**The in-plane stress of GaAlP2 (P3m1) as a function of biaxial strain in the (0001) plane**

Problem: determine the biaxial strain in the (0001) plane that gives GaAlP2 (P3m1) an in-plane stress of 3.1 GPa ± 0.4 GPa. Method: LDA, as run in GPAW. Only the settings -2, -1, +1 and +2 % can be computed.

The first run, at -2 %, gives -4.3 GPa. The current value is too low, and more stretching needs more tensile stress. Accordingly, +1 % is chosen next. It gives 2.0 GPa. Continuing in the same direction, the next run is at +2 %, giving 3.8 GPa. The search ends without a match. Between the neighbouring settings +1 % and +2 % the result passes the target of 3.1 GPa, yet both results lie outside the tolerance. +2 % comes closest, at 3.8 GPa. Linear interpolation puts the target at about +1.6 %.